Which biaxial strain in the (100) plane brings the volume per atom of MgZnO2 (Pmma) to 11.8 Å³, within 0.1 Å³, can be answered with PBE+D3(BJ) calculations in CP2K 2026.2, and that is what was done here. Only -2, -1, 0, +1 and +2 % are available as settings for the runs.

Starting at 0 %, the calculation yields 11.5 Å³. Because stretching a crystal usually gives it more volume, a result that is too low points toward +2 %. Running that setting gives 11.8 Å³. The result is within the tolerance, which ends the search after two runs.